Finding the thickness of a film with (11-20) faces that gives CdSiN2 (R3m) the wanted surface energy

At which thickness of a film with (11-20) faces does the surface energy of CdSiN2 (R3m) reach 0.71 J/m², within 0.02 J/m²? I answer this question with MACE-MPA-0 calculations in MACE. I can only run the calculation at the following settings: 4.8, 6.3, 7.9 and 9.5 Å.

My first run is at 9.5 Å. The result is 0.32 J/m².
Since I began at an extreme setting and the value was too low, every remaining candidate lies on one side of it. I therefore move to 6.3 Å and obtain 0.47 J/m².
The change was in the right direction, though not large enough. A run further on, at 4.8 Å, yields 0.70 J/m².
With this I have reached 0.71 J/m² within the tolerance, after three runs in all.